This section searches 13 crystals of space group Cmcm for one with a density of 3.998 g/cm³. A deviation of 0.200 g/cm³ is allowed. Each candidate is calculated separately with MACE-MPA-0+D3(BJ) in MACE. The table below shows the known mean atomic mass of each candidate.

```
candidate   mean atomic mass (u)
SrLi2Nb2O7                    33
AgCNO                         37
HfTe5                        136
MgSiO3                        20
BaSrZr2O6                     50
BaSrHf2O6                     68
Y3TaO7                        51
MgGeO3                        29
NaGaBr4                       69
SrZrO3                        45
CuBiSeCl2                     84
ZnSn2O5                       48
HfPbO3                        87
```

Earlier results for crystals of space group Cmcm show a trend. Those with a higher mean atomic mass mostly have a higher density. We use this to guide the choice.

1. For the first run, I chose Y3TaO7. Its calculated density is 6.342 g/cm³.
2. Since the value is too high, the search moves to a lower mean atomic mass. The next candidate is MgSiO3, with 20 u. It gives 4.050 g/cm³.

The target of 3.998 g/cm³ is met within the tolerance. The search over crystals took two runs.